Task: find the strain along [100] under uniaxial stress at which Sr2NiMoO6 (I4/m) has a volume per atom of 12.26 Å³, give or take 0.01 Å³. Each run uses r2SCAN in VASP. The available settings are 0, +1, +2 and +3 %. No others can be run.

At 0 %, the starting point, the value is 12.15 Å³. So far the value is too low. Since stretching a crystal usually gives it more volume, the search moves to +2 %. The result is 12.26 Å³. This meets the target of 12.26 Å³. We stop here.